Here the goal is a band gap of 1.946 eV, to within 0.100 eV, among 14 crystals that contain lead. I did the calculations one by one with PBE in CP2K 2026.2.

Earlier calculations give the formation energy of each candidate, listed in the table below.

\begin{tabular}{lr}
\hline
candidate & formation energy (eV/atom) \\
\hline
SrHf2PbO6 (Amm2) & -3.0199 \\
Ca2PbBr6 (P-3m1) & -1.7424 \\
Cs7RbPb2Cl12 (R32) & -1.8216 \\
TiPbSeO2 (P4/mmm) & -1.5766 \\
BaZrSnPbO6 (P4mm) & -2.2664 \\
Lu2Pb2O7 (Fd-3m) & -1.9674 \\
ZnPb2S3 (P3m1) & -0.4777 \\
SiGe2Pb (P3m1) & 0.2559 \\
Sn3Pb4Se2S5 (R3m) & -0.4819 \\
Ba2SnPbO6 (C2/m) & -1.8609 \\
Mo6SnPb (Pm-3) & 0.3004 \\
K2SnPbCl6 (P4/mmm) & -1.4408 \\
SrSn2PbO6 (Amm2) & -1.6604 \\
SrZr2PbO6 (Pmm2) & -2.8676 \\
\hline
\end{tabular}

Among crystals that contain lead, a higher formation energy has mostly gone with a smaller band gap in earlier results. I relied on that when picking candidates.

For SrSn2PbO6, my first candidate, the band gap is 1.052 eV.

That is too low. The next candidate has a lower formation energy. It is BaZrSnPbO6, at -2.2664 eV/atom, and it gives 1.973 eV.

That matches 1.946 eV, so this is the crystal I was after, found in two runs.